To find the pressure at which the density of HfTi2TaSi4 (Pmmm) is 8.280 g/cm³, within 0.030 g/cm³, I ran a series of calculations with r2SCAN in VASP. The settings open to us are 0, 4, 8, 12 and 16 GPa, and no other values can be run.

I started at 12 GPa and got 8.170 g/cm³.

Since the value was too low and pressure raises the density, the sensible next step was 16 GPa. It gave 8.344 g/cm³. No setting reached the target in the end. 12 GPa and 16 GPa are neighbours among the available settings, and 8.280 g/cm³ lies between their results, yet neither result falls within the tolerance. The closer of the two is 16 GPa, with 8.344 g/cm³, and a straight line between them reaches the target at about 14.5 GPa.